I am searching 9 films that contain silver for an electron affinity of 4.3 eV, within 0.1 eV, calculating one candidate at a time with HSE06 in VASP 6.6.1. All geometries come from an earlier relaxation with PBE. From earlier calculations I already have the band gap of each candidate:

| candidate | crystal structure | film | band gap (eV) |
|---|---|---|---|
| Ag2Se(001) | P2_12_12_1 | 15.4 Å | 0.35 |
| Ag2O(111) | Pn-3m | 5.6 Å | 1.58 |
| Cs2GaAgCl6(11-20) | P-3m1 | 14.8 Å | 3.68 |
| AgGaS2(110) | – | 8 Å, S at the surface | 2.76 |
| InAgSe2(110) | I-42d | 8.8 Å | 1.87 |
| AgHF2(10-10) | R-3m | 8.9 Å | 2.73 |
| AlAgSe2(110) | I-42d | 10.7 Å | 2.59 |
| AgCl(001) | rock salt | 11.2 Å | 2.63 |
| YAgF4(11-20) | R-3m | 7.9 Å | 4.68 |

Among films that contain silver, a larger band gap has mostly gone with a smaller electron affinity in earlier results, so I let that guide the choice.

Starting with Cs2GaAgCl6(11-20), I get an electron affinity of 2.9 eV. Below target. Next candidate: Ag2O(111), band gap 1.58 eV, which is smaller. It gives 4.5 eV. By a straight line through the last two points, the target lies at a band gap of about 1.84 eV. Of the candidates left, InAgSe2(110) is closest with 1.87 eV. It gives 4.4 eV. This is within tolerance, so the search ends here after three runs.